This search looks among 13 crystals that contain mercury for an elastic constant C13 of 32.61 GPa, within 0.90 GPa, calculating one candidate at a time with PBEsol in VASP 6.6.1. From earlier calculations, the volume per atom is known for every candidate:

| candidate | structure | volume per atom (Å³) |
|---|---|---|
| Cd2HgSeS2 | P3m1 | 26.15 |
| Rb2HgSnTe4 | I-42m | 35.21 |
| Mg2HgTe2Se | P3m1 | 31.29 |
| Cd2HgTe3 | P3m1 | 34.36 |
| CaHg2Sb2 | P-3m1 | 28.28 |
| GaCuHg2Te4 | I-4 | 30.41 |
| BeHgS2 | P6_3mc | 19.22 |
| CdHg2Te2S | P3m1 | 31.30 |
| MgHg2Te3 | I-4m2 | 34.19 |
| Zn2HgS3 | R3m | 21.18 |
| MgHg2SeS2 | I-4m2 | 25.52 |
| ZnHg2Te2S | P3m1 | 29.14 |
| MgCdHgTe3 | P3m1 | 34.06 |

In earlier results for crystals that contain mercury, crystals with a larger volume per atom mostly show a lower elastic constant C13, and the candidates are chosen accordingly.

1. The search begins with MgCdHgTe3, which gives 26.84 GPa.
2. Too low. Next comes CdHg2Te2S, whose volume per atom is smaller at 31.30 Å³, and it gives 31.78 GPa.

This matches the target of 32.61 GPa within the tolerance, and after two runs the crystal sought has been found.